We want to find the pressure at which Hf3Si3N8 (C2) has a lattice parameter a of 9.0586 Å, give or take 0.0200 Å. To do so, we run calculations with PBEsol in VASP 6.6.1. The calculations can only be carried out at a fixed set of settings, namely 0, 5, 10 and 20 GPa.

We begin at 0 GPa, which gives 9.2406 Å.

It is known that pressure usually shortens the lattice parameters. Because the result obtained so far is too high, the next run uses 5 GPa, and it yields 9.1365 Å.

Following a straight line through the latest two runs leads to roughly 8.7 GPa. At 10 GPa, the closest setting, the value is 9.0451 Å.

This run, at 10 GPa, gives 9.0451 Å and meets the target. In all, three runs were needed.